We have 13 crystals of space group P-4m2 and want one with a minimum direct gap of 2.2 eV, give or take 0.1 eV. Each candidate gets its own SCAN calculation in VASP 6.6.1. From earlier calculations, the mean nearest-neighbour distance of each candidate is known. The values are as follows.

\begin{tabular}{lr}
\hline
candidate & mean nearest-neighbour distance (Å) \\
\hline
HgZnTe2 & 2.69 \\
Al3InSb4 & 2.69 \\
ZnCdTe2 & 2.70 \\
Si7Sn & 2.39 \\
Cd2SeS & 2.58 \\
Be2SeS & 2.15 \\
Ga3InAs4 & 2.48 \\
Y2AlInN4 & 2.12 \\
SiC3 & 1.69 \\
AlIn5P6 & 2.51 \\
Zn2TeS & 2.44 \\
GaAlSb2 & 2.66 \\
Be2TeSe & 2.31 \\
\hline
\end{tabular}

Among crystals of space group P-4m2, a larger mean nearest-neighbour distance mostly goes with a smaller minimum direct gap, according to earlier results. The search uses this to pick its next candidate.

For Cd2SeS, the first candidate, the calculation returns 1.2 eV. Too low. We turn to Be2TeSe, whose mean nearest-neighbour distance is smaller at 2.31 Å, and obtain 2.2 eV. That matches the target of 2.2 eV, and the search ends after two runs.